Protocol: selecting one of the crystals that contain selenium by its minimum direct gap

Aim: a crystal among 10 crystals that contain selenium with a minimum direct gap of 1.04 eV, within 0.08 eV. Method: AM05 in ABINIT 10.8.3, one candidate at a time. The geometries had been relaxed with r2SCAN before I ran these calculations. The table lists the known mean atomic mass of each candidate.

| candidate | mean atomic mass (u) |
|---|---|
| Pb3Te2Se (P-3m1) | 159.3 |
| Zn2CdSeS2 (I-4m2) | 64.4 |
| MgZn2SeS2 (I-4m2) | 49.7 |
| Cs2PbSe3 (C2/m) | 118.3 |
| Be2SeS (I-42d) | 32.3 |
| GaAgSe2 (I-42d) | 83.9 |
| Zn7SeS6 (Imm2) | 52.1 |
| Cs2SnSe3 (C2/m) | 103.6 |
| Ge3Te2Se (P-3m1) | 92.0 |
| Zn2BeSeS2 (I-4m2) | 47.1 |

For crystals that contain selenium, earlier results show the mean atomic mass and the minimum direct gap mostly moving in opposite directions: a higher mean atomic mass, a smaller minimum direct gap. I choose the candidates with this in mind.

For the first candidate, Pb3Te2Se, the result is 0.64 eV. The last value is too low. I continue with Cs2PbSe3, whose mean atomic mass of 118.3 u is lower, and get 1.06 eV. With this crystal the target is met, and I end the search after two runs.